# A screen of crystals of space group Immm for a target density

Among 11 crystals of space group Immm, one with a density of 7.7 g/cm³ is sought. The tolerance is 0.2 g/cm³. Calculations run one by one with the unnamed plane-wave code and PBEsol. The table gives the known mean atomic mass for every candidate.

```
candidate  mean atomic mass (u)
Sc3Al2N5                   25.9
TiMo3                      83.9
Ga3RuC4                    44.8
ZrTiGe2O8                  34.4
YCr2B6                     28.6
Mn5In6Co                   85.2
HfSi2                      78.2
SrMg2O3                    30.7
Zr4HfO10                   46.9
Ag4Pt                     125.3
Ge3SeS2                    60.2
```

For crystals of space group Immm, the mean atomic mass and the density tend to rise together. A higher mean atomic mass usually means a higher density. The search uses this pattern.

1. The first candidate is Ga3RuC4. Its density comes out as 6.6 g/cm³.
2. This is below the target. The next candidate should have a higher mean atomic mass. The choice is Ge3SeS2 (60.2 u), which gives 5.0 g/cm³.
3. The step to Ge3SeS2 went the wrong way. The rule of thumb does not always hold. The mean atomic mass is one factor among others. A result that is too low calls for a higher mean atomic mass. The candidate Mn5In6Co has 85.2 u. It yields 7.7 g/cm³.

With this result the search is complete after three runs. This crystal is the answer.